## On the share of Ge replaced by Si needed for a given density in NdMn6Ge6 (P6/mmm)

Which share of Ge replaced by Si gives NdMn6Ge6 (P6/mmm) a density of 6.24 g/cm³, within 0.06 g/cm³, is determined here by calculations with MACE-MPA-0 in MACE 0.3.16. Runs could be performed at 0, 16.7, 50, 83.3 and 100 % and at no other settings.

A first calculation at 100 % gives 6.06 g/cm³. With the first run placed at the extreme end of the range and its result too low, the search could only move in one direction. 83.3 % was therefore tried next, giving 6.35 g/cm³. In the end, none of the available settings is suitable. The target of 6.24 g/cm³ sits between the results of 83.3 % and 100 %, neither of which is close enough. The best available is 83.3 %, at 6.35 g/cm³, while linear interpolation points to about 90 %.